Which of 9 crystals of space group Pm has a mean nearest-neighbour distance of 2.61 Å, within 0.03 Å? The mean nearest-neighbour distance is calculated for one candidate at a time, with PET-MAD-S 1.6 in UPET 0.3.1. Known beforehand is the mean atomic mass of each candidate:

| candidate | mean atomic mass (u) |
|---|---|
| Si5Ge5SnC | 52.86 |
| Ti4Ru2C3N3 | 39.31 |
| TaNb2AsO10 | 42.98 |
| Si7Ge | 33.65 |
| TiMo3Ge8 | 76.40 |
| Al6Sb5As | 70.47 |
| Si11C5 | 23.06 |
| Pt8Si5Ge3 | 119.93 |
| Ga3BiN4 | 59.27 |

A rule from earlier results applies to crystals of space group Pm. Those with a higher mean atomic mass mostly have a larger mean nearest-neighbour distance. So the mean atomic mass guides the choice. First up: Si5Ge5SnC, with a mean nearest-neighbour distance of 2.26 Å. Too low. We move to a higher mean atomic mass and pick TiMo3Ge8 (76.40 u). The result is 2.60 Å. It meets the tolerance. This crystal is the answer, found after two runs.